The question is which of 9 films that contain yttrium has an electron affinity of 1.9 eV, within 0.1 eV. The electron affinity is calculated with LDA in CP2K 2026.2, one candidate at a time. Geometries come from a separate, earlier relaxation with PBEsol. Earlier calculations give the band gap of each candidate, listed in the table below.

```
candidate         crystal structure                    film  band gap (eV)
LaYSc2O6(010)                    Cm                   6.9 Å            2.7
YAl2N3(110)                  Cmc2_1                  15.0 Å            2.2
Y2O3(0001)                     R-3c                  10.0 Å            2.5
Ca2Y2As2C(11-20)              P-6m2                   4.2 Å            0.2
Y2Sc2InN5(010)                 Immm                   7.0 Å            0.6
YScN2(110)                   P4/mmm                   4.7 Å            0.2
YN(110)                   rock salt                   6.9 Å            0.9
YScO3(11-20)                    R3c                   8.3 Å            3.5
YGa2InN4(010)                     –  12 Å, Y at the surface            0.7
```

Within films that contain yttrium, those with a larger band gap have mostly shown a smaller electron affinity in earlier results, and the selection follows this rule.

1. The first candidate is YGa2InN4(010), with an electron affinity of 2.6 eV.
2. The value is too high, which points to a larger band gap. The next candidate, YAl2N3(110) at 2.2 eV, gives 1.9 eV.

The search therefore ends here, with this crystal as the one sought.